**Worked example: the biaxial strain in the (0001) plane at which In2CS (R3m) reaches a given volume per atom**

For In2CS (R3m) we seek the biaxial strain in the (0001) plane that brings its volume per atom to 20.3 Å³, allowing a tolerance of 0.1 Å³. The calculations are run with PBEsol in VASP 6.6.1. The calculations can be carried out only at the following settings: -2, -1, 0, +1 and +2 %.

The opening run is made at 0 %, and it returns 20.6 Å³. It is known that stretching a crystal usually gives it more volume. With the present result too high, that points us towards -2 %, and the calculation there gives 20.0 Å³. A linear estimate from the last two runs puts the target at roughly -1.0 %. The nearest setting we can use is -1 %, and there the result is 20.3 Å³. This is within the tolerance, so the search stops here.

The table that follows lists each run in turn, in the order in which it was made.

| strain (%) | volume per atom (Å³) |
|---|---|
| 0 | 20.6 |
| -2 | 20.0 |
| -1 | 20.3 |